Using PW91 as run in SIESTA 5.4.2, calculations are performed for Ni5Ge3 (C2/c) at several values of the pressure until its lattice parameter b lies within 0.0100 Å of 6.5644 Å. Only the settings 0, 5, 10, 15 and 20 GPa are available for the runs.

The first calculation, at 0 GPa, gives 6.7803 Å.
Pressure usually shortens the lattice parameters, as is known from physics. With the current value too high, this fixes the side on which the next setting lies, and 5 GPa was therefore run. Its result was 6.7122 Å.
Drawing a straight line through the last two runs places the target near 15.9 GPa. The closest setting that can be used is 15 GPa, and there the result is 6.6185 Å.
By a linear estimate from the two most recent runs, the target lies at about 20.8 GPa. The calculation at the nearest available setting, 20 GPa, gives 6.5646 Å.
This is close enough to the target to end the search, which took four runs in total.